Search over biaxial strain in the (100) plane for a prescribed minimum direct gap of Si2GeO6 (C222)

The question addressed here is which biaxial strain in the (100) plane gives Si2GeO6 (C222) a minimum direct gap of 6.371 eV, with a tolerance of 0.020 eV. The answer is obtained from HSE06@PBE calculations in GPAW. Prior to these calculations, all structures were relaxed with PBEsol. Runs can be carried out at -2, -1, 0, +1 and +2 % only.

At −1 %, the starting point, the calculation returns 6.688 eV. The result lies above the target. To establish which way the value moves, a further run is made at +1 %. It yields 6.493 eV. The straight line through the two latest results crosses the target at about +2.3 %. Accordingly, the next run is made at +2 %, the closest available setting. It gives 6.367 eV. The result matches the target within the tolerance, and the workflow stops after three runs.